Among 10 crystals that contain phosphorus, I want one whose minimum direct gap is 1.412 eV, within 0.060 eV. I run WC in SIESTA, one candidate after another. Known volumes per atom of the candidates, from earlier calculations:

| candidate | structure | volume per atom (Å³) |
|---|---|---|
| Ga4As3P | P-43m | 22.554 |
| Ga3CuP2Te2 | P-4m2 | 23.838 |
| Li2P2C | I4/mmm | 23.923 |
| Al2GaInSbAsP2 | Pm | 24.673 |
| Ga3As2P | P3m1 | 22.287 |
| Al4AsP3 | Pm | 21.311 |
| Al2GaAsP2 | Imm2 | 21.452 |
| Ga4P3F3 | Cm | 17.175 |
| Al3InP4 | Amm2 | 21.950 |
| Al4In2As3P3 | Cm | 23.628 |

I rely on a trend seen in earlier results for crystals that contain phosphorus: a larger volume per atom usually means a smaller minimum direct gap.

Starting with Ga3CuP2Te2: 0.262 eV.

That is below the target. Next is Al4AsP3, with a smaller volume per atom of 21.311 Å³. Result: 1.693 eV.

A straight line through the last two results puts the target at a volume per atom of about 21.807 Å³. Of those left, Al3InP4 comes nearest, at 21.950 Å³. It gives 1.383 eV.

This is the crystal I was looking for.